# Finding the thickness of a film with (010) faces at which TaNbAsP (Imm2) reaches a target mean nearest-neighbour distance

At which thickness of a film with (010) faces does the mean nearest-neighbour distance of TaNbAsP (Imm2) reach 2.5344 Å, within 0.0010 Å? I answer this with PET-OMat-S calculations in UPET. I can run calculations only at the following settings: 5.1, 6.8, 8.5 and 10.2 Å.

At 5.1 Å, the result is 2.5187 Å. My first run used the setting at one end of the range, and its result came out too low. That leaves only settings on one side, so I ran 6.8 Å next, which gives 2.5249 Å.

Right direction, but too short a step. I continue to 8.5 Å and get 2.5346 Å. This meets the target within the tolerance, which ends the search after three runs.